Which of 13 crystals that contain zinc reaches a minimum direct gap of 1.226 eV, within 0.090 eV, is settled by calculation. With PBE in CP2K 2026.2, the candidates are treated one at a time. The following table gives, for each candidate, the volume per atom obtained in earlier calculations.

```
candidate   structure  volume per atom (Å³)
Zn3CdTe4         P3m1                  31.4
MgZn3O4            Cm                  12.4
Zn3Se2S         I-4m2                  22.6
ZnCd2S3          P3m1                  24.2
ZnSiO3           Ibam                  14.4
MgZnSiSnO6         R3                  10.8
Zn6Te4SeS          P3                  27.1
MgZn2S3         I-4m2                  21.3
CaZnGe2O6      P4/mmm                  10.7
ZnGa2S4         P-42m                  21.4
ZnSiBi2O6          R3                  12.2
Zn3Cd5SeS7       P3m1                  24.5
Y2ZnSe4        spinel                  27.5
```

The choice is guided by what earlier results show for crystals that contain zinc: a larger volume per atom usually comes with a smaller minimum direct gap. Starting with Zn6Te4SeS, we find a minimum direct gap of 0.661 eV. The value falls short, so we pick Zn3Se2S, whose volume per atom is smaller at 22.6 Å³. It yields 1.276 eV. With this, the crystal that matches the target of 1.226 eV has been found.